This section finds the strain along [0001] under uniaxial stress giving LiAlO2 (R-3m) a basal-plane lattice thermal conductivity at 300 K of 24.86 W/(m K), within 0.40 W/(m K), using PET-OMat-S calculations in UPET. No runs are provided outside the set -4.5, -3, -1.5 and 0 %.

At 0 %, the first calculation yields 23.03 W/(m K). The search started at an end of the setting range. That run gave a value below the target, so the remaining candidates all lie on one side of it. -1.5 % is next and gives 24.93 W/(m K). This is within the tolerance, and the search ends. An exact value of 24.86 W/(m K) corresponds, by interpolation, to about -1.44 %.